### Reaching a chosen longitudinal speed of sound in Si (diamond) by adjusting the share of Si replaced by Ge

The target is a longitudinal speed of sound of 7.33 km/s (within 0.20 km/s) for Si (diamond). Calculations with Tersoff in LAMMPS 22 Jul 2025 locate the required share of Si replaced by Ge. Runs are available at 0, 25, 50, 87.5 and 100 % and at no intermediate values.

Initially, at 100 %, the value is 5.36 km/s. Starting from the outermost setting produced a result that was too low. This leaves one side of the range, and 50 % is tried next, giving 6.42 km/s. Following a straight line through the latest pair of runs points to roughly 7 %. The calculation at 0 % returns 8.46 km/s. The linear estimate from the last two runs is about 28 %. At 25 %, nearest to it, the result is 7.21 km/s. Since this matches the target of 7.33 km/s within the tolerance, no further runs are needed.

All runs described above are listed below in the order in which they were performed.

```
share replaced (%)  longitudinal speed of sound (km/s)
100                                               5.36
50                                                6.42
0                                                 8.46
25                                                7.21
```